Screening crystals of 5 elements for a target volume per atom

This search looked for a crystal among 8 crystals of 5 elements whose volume per atom was 21.090 Å³ to within 0.300 Å³. Each candidate was calculated separately with mBEEF in VASP. The candidates and their known mean atomic mass were as follows.

```
candidate,structure,mean atomic mass (u)
Na2BH4ClO4,P4/nmm,13.36
Ti2MnAl2FePd2,P-4m2,59.17
MnAlCdAgO4,I-4,45.77
MgZnSi2Sb2As2,C2,67.40
BaSrZrPdO6,F-43m,51.86
GaAg2BSe2S2,C2,64.79
Na2InH4ClO4,P4/nmm,22.02
CdCu2SiSe2S2,Fmm2,61.21
```

For crystals of 5 elements, earlier results indicated that volume per atom mostly rose with mean atomic mass, with a higher mean atomic mass giving a larger volume per atom. Candidates were chosen accordingly. The first candidate was MgZnSi2Sb2As2, with a volume per atom of 25.490 Å³. To bring the value down toward the target, BaSrZrPdO6 was taken next for its lower mean atomic mass of 51.86 u. The result was 13.441 Å³. The last two results, joined by a straight line, suggested a mean atomic mass of about 61.73 u. The next run was therefore for CdCu2SiSe2S2, at 61.21 u, and gave 20.911 Å³. Its result lay close enough to the target of 21.090 Å³, so this was the crystal that was looked for.